Among 15 crystals of space group Cm, which has an effective electron mass of 1.617 mₑ? We accept a deviation of 0.040 mₑ. The effective electron mass comes from mBJ calculations in VASP, one candidate at a time. PBE was used for the relaxation that preceded these calculations.

Each candidate's band gap, taken from earlier calculations:

| candidate | band gap (eV) |
|---|---|
| ZnCd2Te3 | 1.7 |
| In2SbP | 0.3 |
| Al2SiGeO7 | 5.3 |
| HfSiN2O | 4.5 |
| Al2Ga4As3P3 | 1.8 |
| Mg2SiGeO6 | 4.9 |
| Al4Ga3InAs2P6 | 2.0 |
| Mg3Zn2Cd3Se3S5 | 2.9 |
| Zn2Al3GaO8 | 3.8 |
| Ge2BiSbSe5 | 0.5 |
| YAlGaN3 | 3.5 |
| TaNbS5 | 0.8 |
| Ti2SnPb3O9 | 2.9 |
| ZnSn2PbO6 | 3.2 |
| AlGaO3 | 5.0 |

A guide for crystals of space group Cm: when the band gap is larger, the effective electron mass is mostly larger. Earlier results show this.

First comes TaNbS5, with a result of 0.711 mₑ. The value is too low. Next comes HfSiN2O, whose band gap is larger, at 4.5 eV. It gives 1.642 mₑ. This crystal fits. No further candidate is needed.